Screening of crystals with the rock-salt structure for a target maximum zone-centre phonon frequency without LO shift

The 10 candidates are crystals with the rock-salt structure, and the aim is a maximum zone-centre phonon frequency without LO shift of 280.4 cm⁻¹ within 10.0 cm⁻¹. Calculations use r2SCAN in the unnamed code, one candidate per run. The candidates and their bulk modulus, taken from earlier calculations:

```json
[
  {"candidate": "InS", "bulk modulus (GPa)": 66},
  {"candidate": "LaP", "bulk modulus (GPa)": 76},
  {"candidate": "TiC", "bulk modulus (GPa)": 263},
  {"candidate": "ScS", "bulk modulus (GPa)": 107},
  {"candidate": "ZrC", "bulk modulus (GPa)": 231},
  {"candidate": "LaS", "bulk modulus (GPa)": 85},
  {"candidate": "LaSe", "bulk modulus (GPa)": 73},
  {"candidate": "VSi", "bulk modulus (GPa)": 145},
  {"candidate": "HfN", "bulk modulus (GPa)": 284},
  {"candidate": "MgS", "bulk modulus (GPa)": 80}
]
```

Among crystals with the rock-salt structure, a higher bulk modulus has mostly gone with a higher maximum zone-centre phonon frequency without LO shift in earlier results. The choice is guided by this.

For LaP, taken first, the maximum zone-centre phonon frequency without LO shift is 157.8 cm⁻¹.

Too low. Next comes VSi, whose bulk modulus is higher (145 GPa). Result: 401.8 cm⁻¹.

The last two results, joined by a straight line, point to a bulk modulus of about 111 GPa. Nearest among those left is ScS (107 GPa), which gives 316.6 cm⁻¹.

A linear estimate from the last two results places the target near a bulk modulus of 91 GPa. The closest remaining candidate, LaS at 85 GPa, gives 258.4 cm⁻¹.

No crystal was found after four runs. A bulk modulus between 85 GPa and 107 GPa is indicated by the results and by the rule that guided the search. No untried candidate lies in this interval. The nearest value obtained was 258.4 cm⁻¹, for LaS.